Search over biaxial strain in the (001) plane for a chosen band gap of Na3IO (Pm-3m)

Question: at which biaxial strain in the (001) plane does the band gap of Na3IO (Pm-3m) reach 3.125 eV, within 0.020 eV? Answered with G0W0@PBE calculations in ABINIT. The calculations used structures previously relaxed with PBE. The available settings are -2.4, -1.2, 0, +1.2 and +2.4 %, and no runs can be made at other values.

Starting at 0 %, the result is 3.205 eV. The value is above the target, and the direction is not yet known. Second run at +2.4 % gives 3.021 eV. From a linear estimate, the target lies at about +1.0 %. Running the nearest setting, +1.2 %: 3.118 eV. That lies close enough to the target of 3.125 eV, and the search stops here after three runs.